This search covers 10 crystals of space group P-6. The target is an elastic constant C12 of 102 GPa, within 7 GPa. SevenNet-0 calculations in SevenNet are run for one candidate at a time.

For each candidate, the mean nearest-neighbour distance is already available from earlier calculations. These values are collected in the following table.

| candidate | mean nearest-neighbour distance (Å) |
|---|---|
| Zr3Co3SiGe2 | 2.54 |
| Ti6GaBSb | 2.55 |
| Ba2CuSe3 | 2.60 |
| HfWN2 | 2.13 |
| Hf3Ta2WN6 | 2.15 |
| TiTa2Nb2MoN6 | 2.07 |
| Hf3Co3SiGe2 | 2.52 |
| Ti3Pt3Si2Ge | 2.54 |
| Ba2ZnS3 | 2.55 |
| Ta2Co12P7 | 2.22 |

Earlier results for crystals of space group P-6 show that those with a larger mean nearest-neighbour distance mostly have a lower elastic constant C12. This trend guides the choice of candidates.

The first candidate is Ti3Pt3Si2Ge. Its elastic constant C12 comes out as 163 GPa. The value is above the target. The next candidate needs a larger mean nearest-neighbour distance. Ba2CuSe3 has 2.60 Å and gives 39 GPa. This is too low. A crystal with a smaller mean nearest-neighbour distance is next: Ti6GaBSb, with 2.55 Å. It gives 103 GPa. This crystal fulfils the target of 102 GPa. The search is complete.